The aim is to find the biaxial strain in the (0001) plane at which the phonon-limited electron mobility at 300 K in the strained plane of BN (P-6m2) reaches 50.0 cm²/(V s), within 0.5 cm²/(V s). This is determined by calculations with rev-vdW-DF2 in Quantum ESPRESSO. For the mobility, the bands were fitted to HSE06 in VASP, and the electron–phonon couplings come from a GGA in Quantum ESPRESSO. Calculations can be carried out only at the following settings: -0.8, 0, +0.8 and +1.6 %.

At +0.8 %, the first run yields 48.6 cm²/(V s). This value is too low, and a single run does not show which way to go. A second run is therefore made at +1.6 %, giving 45.3 cm²/(V s).

The previous step took the value away from the target. On the other side, at 0 %, the result is 50.3 cm²/(V s). This result lies within the tolerance, and the search ended.

The table below lists each run in the sequence in which it was performed.

```
strain (%),phonon-limited electron mobility at 300 K in the strained plane (cm²/(V s))
0.8,48.6
1.6,45.3
0,50.3
```